Choice of pressure for a target band gap in HfSnSO2 (P4/mmm)

The task in this entry is to find the pressure at which the band gap of HfSnSO2 (P4/mmm) comes to 1.250 eV, with a tolerance of 0.010 eV. I use GLLB-SC in GPAW 26.7.0. Before these calculations I relaxed the crystal structures with a different method, r2SCAN. I can only run calculations at the following settings: 0, 2, 4 and 6 GPa.

A first calculation at 2 GPa yields 1.379 eV. Too high. To find the direction I need a second point, and at 0 GPa I obtain 1.445 eV.

From the last two runs, a straight line points to about 5.9 GPa. At 6 GPa, the nearest available setting, the result is 1.249 eV. The result falls inside the tolerance, and I stop the search at this point.